### A crystal with a given band gap among crystals that contain scandium

We look among 14 crystals that contain scandium for a band gap of 0.281 eV within 0.040 eV, calculating one candidate after another with PBEsol in GPAW. Earlier calculations give the mean nearest-neighbour distance of each candidate:

| candidate | mean nearest-neighbour distance (Å) |
|---|---|
| YScAl2N4 (P2/m) | 2.14 |
| Sc2GeSe4 (I-4m2) | 2.66 |
| ScAuSi (half-Heusler) | 2.65 |
| Sc2MnS3 (Immm) | 2.54 |
| YSc2InN4 (Cccm) | 2.26 |
| Sc3InO6 (R3) | 2.07 |
| Sc4HgPb (P-6m2) | 2.94 |
| Lu2ScInN4 (I-4m2) | 2.28 |
| YMgScOs (F-43m) | 2.94 |
| Sc2TeSeO (R3m) | 2.46 |
| ScPdSb (half-Heusler) | 2.72 |
| YScAl2N4 (P1) | 2.08 |
| Sc2NbVAl4Sb4 (C222) | 2.77 |
| Ba4Y2ScGaSe10 (Cm) | 2.77 |

For crystals that contain scandium, earlier results link a larger mean nearest-neighbour distance mostly to a smaller band gap. The next candidate is picked accordingly.

Start with Sc2NbVAl4Sb4: 0.000 eV.

The result is too low. Sc2GeSe4, with the smaller mean nearest-neighbour distance of 2.66 Å, follows and gives 0.363 eV.

Above the target, so a larger mean nearest-neighbour distance is needed: ScPdSb, at 2.72 Å, gives 0.291 eV.

This matches 0.281 eV within the tolerance, so this crystal is the one looked for.